At which pressure does the volume per atom of ZrNbPb2O6 (P4/mmm) reach 12.93 Å³, within 0.04 Å³? Calculations with PBEsol in VASP 6.6.1 answer this. The possible settings are 0, 4, 8 and 12 GPa, and no others.

Starting at 0 GPa, we obtain 13.70 Å³.

The value so far is too high. Since pressure lowers the volume per atom, the next setting is 4 GPa, which gives 13.42 Å³.

A linear estimate from the last two runs puts the target at about 11.0 GPa, so we run the closest setting, 12 GPa, and get 12.93 Å³.

This lies close enough to the target of 12.93 Å³, and the search is complete after three runs.